Goal: find the number of layers at which the band gap of LuYCl6 (C2) reaches 4.94 eV, within 0.02 eV. Calculated with vdW-DF-cx in SIESTA 5.4.2. Geometry came from an earlier relaxation with PBE+D3(BJ), not with the method used here. Settings are limited to 1, 2, 3 and 4 layers. Other values cannot be run.

First run at 3 layers: 4.65 eV. Value too low so far. Direction unknown, so tried 1 layer. Got 4.93 eV. This is within the tolerance of the target. The search ends.